Which of the crystals of space group P3m1 that contain sulfur has the minimum direct gap we want

Here we have 13 crystals of space group P3m1 that contain sulfur, and we want the one whose minimum direct gap is 1.391 eV, give or take 0.100 eV. The minimum direct gap of each candidate gets calculated with PBE in GPAW, one after the other. The table below lists the mean nearest-neighbour distance of each candidate, known from earlier calculations.

```
candidate   mean nearest-neighbour distance (Å)
Mg6TeSe2S3                               2.5235
BeCd3Se2S2                               2.4450
Zn5PbSe3S3                               2.4465
Mg6Se5S                                  2.5565
CdHgS2                                   2.5751
ZnBeS2                                   2.1788
ZnCd2S3                                  2.4561
MgS                                      2.4643
ZnHgSeS                                  2.4819
Mg2BeSeS2                                2.3139
Cd2HgS3                                  2.5690
MgZn5S6                                  2.3629
ZnCd2HgS4                                2.4901
```

So for crystals of space group P3m1 that contain sulfur, earlier results say the mean nearest-neighbour distance and the minimum direct gap mostly move in opposite directions. A larger mean nearest-neighbour distance tends to mean a smaller minimum direct gap, and we pick on that basis.

The search opens with MgS, with a minimum direct gap of 3.380 eV.

That is too high, so a crystal with a larger mean nearest-neighbour distance comes next: CdHgS2, with a mean nearest-neighbour distance of 2.5751 Å. It gives 0.249 eV.

From a straight line through the last two results, we'd want a mean nearest-neighbour distance around 2.5347 Å. That points to Mg6TeSe2S3 (2.5235 Å), with a result of 1.405 eV.

Here we have it: this crystal is the one we wanted.